For Li3TaTe4O12 (P1), the question is what biaxial strain in the (001) plane gives a band gap of 4.84 eV, within 0.01 eV. Runs at different settings were calculated in GPAW with GLLB-SC. Before these calculations, the crystal structures were relaxed with PBE, which is another method. Only a fixed set of settings is available for the runs, namely -2.25, -1.5, -0.75 and 0 %.

The first run, at 0 %, gives 4.94 eV. Since the first result was too high and it came from the setting at the very end of the range, the search had to move in the only direction left. This led to −0.75 %, which gave 4.92 eV.

Since the last step was in the right direction but too small, the next run is made at −2.25 %. The value there is 4.83 eV. The result is within the tolerance, so the search is complete after three runs. If the runs are interpolated, the setting for exactly 4.84 eV comes out as about −2.083 %.